At which strain along [100] under uniaxial stress does the density of WMoSi4 (C2/m) come to 8.06 g/cm³, within 0.01 g/cm³? This question is answered here with PET-OMat-S calculations in UPET 0.3.1. Only the settings -2, -1, 0, +1 and +2 % were available for the runs.

The search begins at -1 %, where the result is 8.01 g/cm³.

Physics gives a clear hint here: stretching a crystal usually lowers its density. With the value too low, the next setting to try was -2 %, and it produced 8.06 g/cm³. That is within the tolerance, so this run concluded the search.